At which biaxial strain in the (001) plane does Zr3GeO8 (I-42m) have a minimum direct gap of 4.356 eV, within 0.020 eV? We answer this question with PW91 calculations in VASP. For the geometry, we rely on a prior relaxation with PBE. The calculations are possible at -1.6, -0.8, 0, +0.8 and +1.6 % and at no other setting.

The first run, at +0.8 %, gives 4.068 eV. The result falls short of the target. To find the direction, we need a second run, and at 0 % it gives 4.164 eV. Drawing a straight line through the last two results, we place the target at about −1.60 %. At −1.6 %, the nearest setting we can use, the result is 4.352 eV. This meets the target of 4.356 eV within the tolerance, and the search finishes after three runs.